Which of these 9 crystals of space group P-3m1 has a bulk modulus of 120 GPa, within 7 GPa? To find out, I calculate the bulk modulus for one candidate at a time with PBEsol in VASP 6.6.1.

We already have the mean nearest-neighbour distance of each candidate from earlier calculations. I have listed them here:

| candidate | mean nearest-neighbour distance (Å) |
|---|---|
| Mg3TeSe2 | 2.78 |
| Mg3ZnSi2O8 | 1.77 |
| NiAgSn2 | 2.62 |
| CuAgGe2 | 2.51 |
| BeAl2Rh3 | 2.49 |
| Ca3Tl2Cd | 3.27 |
| Ag2PbS2 | 2.67 |
| SrGa2H2 | 1.86 |
| Zr3CN2 | 2.28 |

What helps here is that, for crystals of space group P-3m1, earlier results show a larger mean nearest-neighbour distance mostly going with a lower bulk modulus. I picked candidates on that basis. First came CuAgGe2. Its bulk modulus came out at 93 GPa. The value is too low, so the next choice was Zr3CN2, whose mean nearest-neighbour distance is smaller at 2.28 Å. It came out at 259 GPa. The linear estimate from the last two results is a mean nearest-neighbour distance of about 2.47 Å. The remaining candidate nearest to that is BeAl2Rh3, at 2.49 Å, and it gave 216 GPa. The short version is that the search found nothing. Its guiding rule and the values we have so far point to a mean nearest-neighbour distance between 2.49 Å and 2.51 Å for the crystal we are after. Among the candidates still untried, none has a value in that interval. Of everything we computed, CuAgGe2 was nearest, at 93 GPa.